## Search over biaxial strain in the (001) plane for a chosen mean nearest-neighbour distance of BN (zinc blende)

The mean nearest-neighbour distance of BN (zinc blende) depends on the biaxial strain in the (001) plane, and PBE runs in SIESTA are used to find where it reaches 1.550 Å, within 0.002 Å. Calculations can be performed at -4.5, -3, -1.5 and 0 % only.

Starting at 0 %, the run returns 1.575 Å. It is known that stretching a crystal usually moves its atoms apart. As the value so far is too high, -1.5 % is the appropriate next setting. It yields 1.562 Å. Drawing a straight line through the last two results puts the target near -2.9 %. The next run uses -3 % and gives 1.550 Å. With this result inside the tolerance, the workflow finishes after three runs.